The question addressed was which of 11 crystals that contain aluminium attains a minimum direct gap of 0.751 eV, within 0.080 eV. The minimum direct gap was calculated successively for single candidates, using PBE with VASP. All structures had been relaxed previously, using PBEsol. For all candidates, the mean atomic mass was known beforehand. The values are given below.

| candidate | mean atomic mass (u) |
|---|---|
| YSc2Al2N5 (R-3m) | 30.28 |
| Ga3AlAs4 (R3m) | 66.98 |
| Sc4AlN5 (C2/m) | 27.68 |
| AlBN2 (R3m) | 16.45 |
| Sc2AlN3 (P-3m1) | 26.49 |
| Al5In3N8 (Pm) | 36.96 |
| YAlInN3 (I4mm) | 45.45 |
| Sc3Al2InN6 (Cm) | 32.31 |
| AlCuC2O6 (R-3) | 21.05 |
| MgZrAl2O6 (P4/mmm) | 26.55 |
| Al3Ga3WO12 (R3) | 35.05 |

Since, for crystals that contain aluminium, a higher mean atomic mass has mostly been accompanied by a smaller minimum direct gap in earlier results, candidates are chosen with this in view. The search was started with AlCuC2O6. Its minimum direct gap was found to be 1.393 eV. Since the last result was too high, a candidate with a higher mean atomic mass was taken. For YSc2Al2N5 (30.28 u), 1.411 eV was obtained. Contrary to the rule of thumb, the result for YSc2Al2N5 departed from the target. The mean atomic mass alone is thus insufficient as a guide, and the search was continued. A result above the target was obtained, so Al5In3N8 was selected, having a higher mean atomic mass of 36.96 u. The calculation gave 1.644 eV. The result for Al5In3N8 moved away from the target, contrary to the rule of thumb. The mean atomic mass is therefore not the only factor, and the search was continued. A result above the target was obtained, so YAlInN3 was selected, having a higher mean atomic mass of 45.45 u. The calculation gave 1.089 eV. A result above the target was obtained, so Ga3AlAs4 was selected, having a higher mean atomic mass of 66.98 u. The calculation gave 0.714 eV. This crystal is therefore the one that was sought, and the search is ended.